# Selecting from films with (10-10) faces by surface energy

Using MACE-MPA-0+D3(BJ) in MACE, we calculate the surface energy of one candidate after another from 14 films with (10-10) faces until one comes within 0.07 J/m² of 0.88 J/m². Each candidate's mean nearest-neighbour distance, known from earlier work of this kind, is given in the table that follows.

```
candidate,crystal structure,film,mean nearest-neighbour distance (Å)
SiSnC2(10-10),P6_3mc,14.5 Å,1.9408
CdTe(10-10),wurtzite,16.2 Å,2.8079
InN(10-10),wurtzite,6.1 Å,2.1074
Sc2GaInO6(10-10),P-3m1,5.8 Å,2.0111
AlInCu2O4(10-10),P-3m1,13.3 Å,1.8980
RhAgO2(10-10),P6_3/mmc,5.3 Å,2.0227
MgZn5O6(10-10),P31m,14.6 Å,1.9598
AlN(10-10),wurtzite,8.1 Å,1.8335
SiO2(10-10),P3_121,5.7 Å,1.5914
CdO(10-10),wurtzite,9.4 Å,2.1600
InP(10-10),wurtzite,14.6 Å,2.5335
ScAl2Ga3N6(10-10),P31m,9.7 Å,1.8839
GaSb(10-10),wurtzite,3.8 Å,2.6511
MgS(10-10),P6_3mc,7.0 Å,2.3883
```

Earlier results for films with (10-10) faces show that those with a larger mean nearest-neighbour distance mostly have a lower surface energy. This guides the choice of the next candidate.

1. We start with Sc2GaInO6(10-10). Its surface energy is 1.18 J/m².
2. The result is above the target. We therefore move to a larger mean nearest-neighbour distance and take CdO(10-10) (2.1600 Å), which gives 0.91 J/m².

This crystal is therefore the one we were looking for, and no further candidates need checking.